At which share of In replaced by Y does the formation energy of In2O3 (Pbcn) reach -1.8416 eV/atom, within 0.1000 eV/atom? This was determined with r2SCAN+D3(BJ) calculations in the unnamed plane-wave code. Only the settings 0, 25, 62.5, 75 and 100 % were accessible in the calculations.

A value of -3.3580 eV/atom is obtained in the first run, at 75 %.

A second run at 100 % is needed, since the first value lies below the target and says nothing about the direction. It returns -3.8711 eV/atom.

A linear estimate from the last two points puts the target near 1 %, so the next run is at 0 %, the closest available setting. It yields -1.8573 eV/atom.

That is close enough to -1.8416 eV/atom, and the search concludes after three runs.